**Finding a target density among crystals of space group I-42d**

Among 8 crystals of space group I-42d, we looked for one with a density of 3.163 g/cm³, within 0.060 g/cm³. The density was calculated with MS2 in GPAW 26.7.0, candidate by candidate.

The mean atomic mass was already known for every candidate. It is listed below.

| candidate | mean atomic mass (u) |
|---|---|
| BeGeAs2 | 57.9 |
| ZnSiAs2 | 60.8 |
| MgGeAs2 | 61.7 |
| CdGeAs2 | 83.7 |
| GaAlP2 | 39.7 |
| BeSiAs2 | 46.7 |
| MgSiAs2 | 50.6 |
| CdSiAs2 | 72.6 |

We relied on a trend seen in crystals of space group I-42d. Where the mean atomic mass was higher, the density was mostly higher too. The next candidate was picked on that basis.

CdGeAs2 was calculated first. The density was 5.561 g/cm³. Too high. The next candidate needed a lower mean atomic mass. GaAlP2 had 39.7 u and gave 3.195 g/cm³. This was the one. It met the target of 3.163 g/cm³, and the search ended after two runs.